Among 13 films that contain germanium, a crystal is sought whose ionisation energy is 5.2 eV, to within 0.1 eV. For this purpose the ionisation energy is calculated candidate by candidate with PBEsol using the unnamed plane-wave code.

From earlier calculations, the band gap is known for each of the candidates. The table below gives these values.

```
candidate           crystal structure                     film  band gap (eV)
Al2Ga2GeO8(001)                  C2/m                    7.6 Å            1.3
Si3GeC(010)                        Cm                    3.5 Å            0.8
SiGe2Pb(11-20)                   P3m1                    8.3 Å            0.2
Ge3TeSeS(11-20)                  P3m1                    7.9 Å            0.8
GeSnPb3C3(11-20)                 P3m1                    7.9 Å            0.4
Ge3Sn3Te3SeS2(010)                 Cm                    6.2 Å            0.5
TiGeO4(010)                      Cmmm                    9.6 Å            0.8
CdGeN2(010)                         –  14 Å, Cd at the surface            1.0
ZrGe2O6(10-10)                  P-31m                   12.7 Å            2.7
SiGe2C(11-20)                    P3m1                    3.5 Å            0.4
Cd2Ge2BiAs3(110)                    –   8 Å, Bi at the surface            0.3
Si2GeSn(11-20)                   P3m1          4.0 Å, H-capped            2.5
In2GeTe(110)                    I-42d                    9.0 Å            0.7
```

The selection makes use of the observation, from earlier results for films that contain germanium, that a larger band gap is mostly accompanied by a higher ionisation energy.

1. As the first candidate, Ge3Sn3Te3SeS2(010) is taken. Its ionisation energy comes out as 4.5 eV.
2. Since the value falls short of the target, a candidate with a larger band gap is chosen, namely CdGeN2(010) (1.0 eV). The calculation yields 5.9 eV.
3. This result is too high, so a crystal with a smaller band gap is taken next: In2GeTe(110), with a band gap of 0.7 eV. It gives 4.6 eV.
4. The value is too low. The next candidate is therefore Si3GeC(010), whose band gap is larger, at 0.8 eV, and for which 5.2 eV is obtained.

This crystal is therefore the one that was sought, and the search ends.